SIESTA calculations with vdW-DF-cx guide the search. The target is a volume per atom of 13.7 Å³ for SrTiO3 (R-3), within 0.1 Å³. We vary the biaxial strain in the (10-10) plane. We restrict the search to the settings we can compute, which are -1.5, 0, +1.5 and +3 %.

The first run, at 0 %, gives 13.2 Å³. Physics points the way here: stretching a crystal usually gives it more volume. With the value too low, we pick +1.5 %. The result is 13.4 Å³. The last two runs give a linear estimate of about +3.7 %. We choose +3 %, the closest setting, and find 13.7 Å³. The result is within the tolerance, so no further run is needed.